## Setting the biaxial strain in the (001) plane to reach a chosen strain normal to the plane in SrHF (half-Heusler)

The aim is to find the biaxial strain in the (001) plane that gives SrHF (half-Heusler) a strain normal to the plane of 1.0 %, to within 0.1 %. We run calculations with PBE in CP2K to find it. Only the following settings are possible for the runs: -1.5, -0.75, +0.75 and +1.5 %.

We start at +1.5 %. The result is -0.9 %.

The value so far is too low. We know that a crystal that is stretched in a plane usually gets thinner across it. So the next run used +0.75 %. It gave -0.5 %.

Fitting a straight line to the last two runs, we expect the target at about -2.06 %. We run at -1.5 %, as close as we can get. The result is 0.9 %.

That is close enough to the target of 1.0 %. The search stops here.

Here are all the runs, from first to last.

| strain (%) | normal strain (%) |
|---|---|
| 1.5 | -0.9 |
| 0.75 | -0.5 |
| -1.5 | 0.9 |